**A target volume per atom among crystals of space group P6/mmm**

The aim was to find, among 16 crystals of space group P6/mmm, one whose volume per atom is 12.5 Å³ to within 0.7 Å³, calculating candidates one after another with LDA in GPAW 26.7.0. The mean atomic mass, already known for every candidate, is listed below.

| candidate | mean atomic mass (u) |
|---|---|
| YRu3B2 | 69.0 |
| LiC12 | 11.6 |
| Mo | 96.0 |
| YC2 | 37.6 |
| TaAl2 | 78.3 |
| RbC8 | 20.2 |
| SrAl2 | 47.2 |
| InNi | 86.8 |
| SrGa2 | 75.7 |
| AlB2 | 16.2 |
| InCu2 | 80.6 |
| Li2Zn | 26.4 |
| HfB2 | 66.7 |
| Ta4Al3 | 115.0 |
| SrIn2 | 105.8 |
| ScB2 | 22.2 |

Earlier results for crystals of space group P6/mmm show that those with a higher mean atomic mass mostly have a larger volume per atom, which guides the choice among these candidates.

The search began with Ta4Al3, with a result of 16.0 Å³.

The result exceeds the target, so the next choice was InNi, with its lower mean atomic mass of 86.8 u. It gives 16.1 Å³.

With InNi the value moved the wrong way, so the mean atomic mass is not the only factor at work, and we carried on with the remaining candidates. Since the result is too high, we chose HfB2, whose mean atomic mass is lower at 66.7 u, and obtained 9.5 Å³.

The last two results, taken on a straight line, call for a mean atomic mass near 75.8 u, and the best match remaining, SrGa2 with 75.7 u, gives 24.3 Å³.

A straight line through the last two results puts the target at a mean atomic mass of about 68.5 u. Of the remaining candidates, YRu3B2 (69.0 u) comes nearest, and it gives 12.6 Å³.

The result falls within the tolerance, so this is the crystal the search was looking for.